The search covers 10 crystals of space group P-3m1 that contain phosphorus, with the aim of finding a density of 5.20 g/cm³ (tolerance 0.10 g/cm³). Candidates were calculated one after another with PET-MAD-S 1.6 in UPET.

The following table lists the known mean atomic mass of each candidate.

```
candidate,mean atomic mass (u)
SrCd2P2,74.88
Be2PbP2,57.43
Li2LaYCu4P4,51.65
Ca3P2,36.44
GaIn2AsP2,72.71
Zn3P2,51.62
CaPb2P2,103.29
Be2HgP2,56.11
SrMg2P2,39.64
SnP,74.84
```

For crystals of space group P-3m1 that contain phosphorus, earlier results indicate that the density tends to be higher when the mean atomic mass is higher. This was used to select the next candidate. The first candidate is Ca3P2, with a density of 2.29 g/cm³. Since the value falls short of the target, SrCd2P2 was taken next because of its higher mean atomic mass of 74.88 u. The result is 5.19 g/cm³. With 5.19 g/cm³, SrCd2P2 satisfies the target of 5.20 g/cm³. In total, two runs were made.